Finding the pressure that gives CuO2 (Cmcm) a chosen mean nearest-neighbour distance

Let us ask at what pressure the mean nearest-neighbour distance of CuO2 (Cmcm) equals 1.9435 Å, allowing a tolerance of 0.0030 Å. The answer comes from calculations with r2SCAN+D3(BJ), made in VASP. Only a discrete set of settings can be examined here, namely 0, 5, 10 and 20 GPa.

The search starts at 10 GPa, where the calculation gives 1.8991 Å. It helps here to recall that pressure usually brings the atoms closer together. The value obtained so far is too low, so the next run uses 5 GPa, on the side this indicates, and yields 1.9040 Å. The last step went the right way but not far enough, so the next run is made further on, at 0 GPa. It gives 1.9442 Å. That is within the tolerance, and the search stops here.